## Which of the films with (100) faces that contain germanium has the wanted work function?

The question here is which of 10 films with (100) faces that contain germanium reaches a work function of 4.86 eV, give or take 0.05 eV. We calculated the work function one candidate at a time, using PBEsol in VASP 6.6.1.

Earlier calculations give us the mean nearest-neighbour distance of each candidate, listed in the following table.

```
candidate        crystal structure    film  mean nearest-neighbour distance (Å)
HfTiSi3Ge(100)                  C2   8.6 Å                               2.5498
BaIn2SiGe(100)                I4mm   4.6 Å                               2.8176
Lu2Al2SiGe(100)               Imm2   7.9 Å                               2.5875
MnFeGe4(100)                  I422   8.8 Å                               2.3962
Si3GeC2(100)                  Imm2   4.8 Å                               1.9415
Ni2SiGe(100)                  P2_1  13.8 Å                               2.3390
ZrTiSi2Ge2(100)                 C2   8.7 Å                               2.5581
Pd2SiGe(100)                  P2_1  14.8 Å                               2.4682
Si5Ge3C2(100)                I-4m2   3.6 Å                               2.1345
Ti2Ag2SiGe(100)             Pmn2_1   5.7 Å                               2.5459
```

Previous results for films with (100) faces that contain germanium suggest that the mean nearest-neighbour distance and the work function tend to move in opposite directions: a larger mean nearest-neighbour distance mostly means a smaller work function. We let this guide our choice.

1. For HfTiSi3Ge(100), our first candidate, we get a work function of 4.11 eV.
2. Since this is too low, the next candidate should have a smaller mean nearest-neighbour distance. We chose Si5Ge3C2(100) (2.1345 Å) and got 4.48 eV.
3. The result is too low. Si3GeC2(100), with a mean nearest-neighbour distance of 1.9415 Å, is a candidate with a smaller mean nearest-neighbour distance, and it gives 5.20 eV.

We made three runs in total and did not find the crystal we were after. From what we have seen so far, and following the rule that guided the search, its mean nearest-neighbour distance should be somewhere between 1.9415 Å and 2.1345 Å. Unfortunately, no candidate we have not tried yet lies between those two values. The best we managed was 5.20 eV, for Si3GeC2(100).